Among 13 crystals that contain tungsten, the aim is a density of 4.825 g/cm³ (tolerance 0.400 g/cm³). Candidates are calculated one by one using HSE06 in the unnamed code.

The mean atomic mass of each candidate is already known and listed below.

```
candidate         mean atomic mass (u)
Ta3W (Fm-3m)                     181.7
AlWO4 (Cmmm)                      45.8
WMo3O12 (P4)                      41.5
Ir3Ru3W2 (P-6m2)                 155.9
Ru3WO8 (Immm)                     51.3
Ni2Pt2W (C2/m)                   138.3
TaW (Cmmm)                       182.4
AlWO4 (C2/m)                      45.8
W3Ge4 (I4/mmm)                   120.3
ZrWO4 (Pc)                        56.5
TiTaW2 (Heusler)                 149.1
V3WSi2 (Fmm2)                     65.5
TiAlWC (P-3m1)                    67.7
```

The choice of the next candidate follows a trend seen in earlier results for crystals that contain tungsten: a higher mean atomic mass mostly accompanies a higher density.

We start with Ta3W, which gives 17.356 g/cm³. The result exceeds the target. We turn to AlWO4 (Cmmm), whose mean atomic mass is lower at 45.8 u, and obtain 7.731 g/cm³. To lower the result, the search moves to a lower mean atomic mass with WMo3O12 (41.5 u), which gives 4.970 g/cm³. The search concludes with this crystal, which matches the target.